Target: a mean nearest-neighbour distance of 2.650 Å, within 0.001 Å, for ZnCd4TeSe4 (R3m). Setting varied: strain along [0001] under uniaxial stress. Method: PBE in VASP. Calculations are available only at -2, -1, 0, +1 and +2 %.

The search starts at −2 %, which gives 2.632 Å. The current value is too low, and stretching a crystal usually moves its atoms apart. This points to −1 % as the next setting. It gives 2.638 Å. By a linear estimate the target lies at about +1.0 %. The run at +1 %, the nearest setting, gives 2.650 Å. That result meets the target of 2.650 Å within the tolerance. The search stops after three runs.